Objective: identify which of 10 crystals of the Cu3Au type that contain sulfur has a density of 5.075 g/cm³, within 0.300 g/cm³. The density is calculated with PBE in VASP 6.6.1, one candidate at a time.

Known mean atomic mass for all candidates:

```
candidate	mean atomic mass (u)
Ru3S	84
Be3S	15
Zr3S	76
Au3S	156
Cu3S	56
Ge3S	62
Si3S	29
LiS3	26
SnS3	54
Ga3S	60
```

The choice of candidate follows a trend seen in earlier results for crystals of the Cu3Au type that contain sulfur. There, a higher mean atomic mass mostly comes with a higher density.

Starting with Be3S, the calculated density is 2.332 g/cm³. Since the value falls short of the target, SnS3 is chosen next for its higher mean atomic mass of 54 u. Result: 4.549 g/cm³. A straight line through the last two results places the target at a mean atomic mass of about 63 u. Of the remaining candidates, Ge3S is nearest, at 62 u, and gives 5.368 g/cm³. This crystal satisfies the requirement, so no further candidates are checked. Total: three runs.